**Screen of films that contain iridium by density of states near the Fermi level**

For 13 films that contain iridium, the question is which one has a density of states near the Fermi level of 0.422 states/eV per atom, give or take 0.040 states/eV per atom. The density of states near the Fermi level of each candidate is calculated in turn with PBEsol in Quantum ESPRESSO.

Listed below is the mean nearest-neighbour distance of the candidates, as found in earlier calculations.

```
candidate	crystal structure	film	mean nearest-neighbour distance (Å)
Rh2Ir3(111)	–	11 Å, Rh at the surface	2.67
PtIr(010)	–	8 Å, Ir at the surface	2.65
PtIrSiGe(100)	Pmn2_1	5.4 Å	2.38
Al5Ni2IrRu2(110)	P4mm	6.3 Å	2.49
Rh2IrSn(100)	I4/mmm	4.0 Å	2.56
Ir3Ge2Pb(001)	–	9 Å, Pb at the surface	2.49
NiIrSi2(110)	Pmm2	4.5 Å	2.33
Zr2Ir(101)	I4/mcm	4.3 Å	2.57
LaIr2Si2(100)	P4/nmm	8.4 Å	2.53
CoNiIrSi6(11-20)	P3m1	3.9 Å	2.29
Ir3Ru2(111)	–	11 Å, Ru at the surface	2.63
NbIrSi(001)	Pnma	10.9 Å	2.47
IrRu3(100)	Imm2	5.4 Å	2.53
```

Earlier results for films that contain iridium show that those with a larger mean nearest-neighbour distance mostly have a higher density of states near the Fermi level. This guides the choice of candidates.

1. First in line is NiIrSi2(110), with a density of states near the Fermi level of 0.552 states/eV per atom.
2. Since the value is above the target, a candidate with a smaller mean nearest-neighbour distance is chosen: CoNiIrSi6(11-20), at 2.29 Å. Its result is 0.434 states/eV per atom.

With this result, the search has found its crystal.